Dependence of the mean nearest-neighbour distance of Na2TaBiO6 (P4/mmm) on strain along [100] under uniaxial stress

At which strain along [100] under uniaxial stress does the mean nearest-neighbour distance of Na2TaBiO6 (P4/mmm) come to 2.1492 Å, within a tolerance of 0.0009 Å? This is established through calculations with PBEsol using SIESTA. For this purpose, computations are limited to the values -2, -1, 0, +1 and +2 %.

At 0 %, the first run produces a value of 2.1571 Å. It is known that stretching a crystal usually moves its atoms apart. As the value at this stage is too high, the search proceeds to -1 %, which gives 2.1493 Å. This agrees with the target within the tolerance, so no further calculation is required.